Among 13 films with (001) faces, one with a band gap of 2.821 eV is wanted, to within 0.100 eV. The band gap is obtained for each candidate in turn with r2SCAN, using the unnamed code. Previous calculations give the mean nearest-neighbour distance for each of the candidates. These values are set out in the table that follows.

\begin{tabular}{lrrr}
\hline
candidate & crystal structure & film & mean nearest-neighbour distance (Å) \\
\hline
BaO2(001) & I4/mmm & 13.7 Å & 1.8782 \\
Co3Ni2Pt(001) & I4\_1/amd & 15.8 Å & 2.4845 \\
SiO2(001) & P4\_12\_12 & 15.8 Å & 1.5952 \\
NbC(001) & rock salt & 13.5 Å & 2.1813 \\
Ag2SO3(001) & P2\_1/c & 9.4 Å & 1.7613 \\
NiRuGe2(001) & P2\_1 & 9.5 Å & 2.3750 \\
TiN(001) & rock salt & 8.4 Å & 2.0337 \\
YGe3(001) & Cmcm & 9.7 Å & 2.5998 \\
TiO2(001) & rutile & 5.8 Å & 1.7892 \\
MgSiO3(001) & C2/m & 16.7 Å & 1.6899 \\
Pd(001) & fcc & 17.6 Å & 2.7542 \\
PbS(001) & rock salt & 12.0 Å & 2.7052 \\
KAgSiO3(001) & C2/c & 5.0 Å & 1.8530 \\
\hline
\end{tabular}

In earlier results for films with (001) faces, a smaller band gap was mostly found where the mean nearest-neighbour distance was larger. This relation, limited to films with (001) faces, is used to select candidates.

Beginning with SiO2(001), the result is 4.486 eV.

The value is too high. A crystal with a larger mean nearest-neighbour distance is taken next, TiN(001) (2.0337 Å), and gives 0.000 eV.

A linear estimate from the last two results places the target at a mean nearest-neighbour distance of about 1.7580 Å. The nearest remaining candidate is Ag2SO3(001), at 1.7613 Å, which yields 2.924 eV.

A linear estimate based on the last two results puts the required mean nearest-neighbour distance at about 1.7709 Å. The nearest candidate left is TiO2(001), with 1.7892 Å, and the calculation gives 3.158 eV.

This goes against the rule of thumb: TiO2(001) lies further from the target, showing that mean nearest-neighbour distance is not the whole story. The search goes on. Since the result exceeds the target, BaO2(001) is chosen next for its larger mean nearest-neighbour distance of 1.8782 Å. Its value is 2.783 eV.

This is the crystal sought, as its value is close enough to 2.821 eV.